Among 10 crystals of space group Cmmm that contain platinum, one is sought whose mean nearest-neighbour distance is 2.78 Å within 0.01 Å. Calculations with PBE in the unnamed plane-wave code are run on one candidate after another. For guidance, here is the known mean atomic mass of each candidate.

```
candidate,mean atomic mass (u)
Al2GaPd2Pt,88.6
Fe4Ni3Pt,74.3
Al2GaCo2Pt,72.8
Al6CoPt5,99.7
Pd2Pt,136.0
Fe2Co3Pt,80.6
Al2GaNi2Pt,72.7
ZnPt3S6,84.3
Fe5Pt,79.1
Al2GaPtRu2,86.8
```

We can use a trend seen before in crystals of space group Cmmm that contain platinum: a higher mean atomic mass mostly comes with a larger mean nearest-neighbour distance. It points to the next candidate.

1. We start with Al6CoPt5 and get 2.58 Å.
2. That is too low, so next is a crystal with a higher mean atomic mass. This is Pd2Pt, at 136.0 u, and it gives 2.78 Å.

Found it after two runs. The search ends.